At what biaxial strain in the (0001) plane does the minimum direct gap of Si3GeO8 (P321) come to 4.56 eV, within 0.01 eV? Calculations with PBE in SIESTA answer this. For the geometry, we relied on structures that had already been relaxed with PBEsol. The available settings are limited to -2, -1, 0, +1 and +2 %.

We start at 0 % and get 4.61 eV. Too high so far. To see which way the value moves, we make a second run at -1 %, which gives 4.63 eV.

A straight line through the last two runs reaches the target at about +2.5 %. The nearest setting available is +2 %, which gives 4.55 eV. The result is close enough to the target, so we are done after three runs.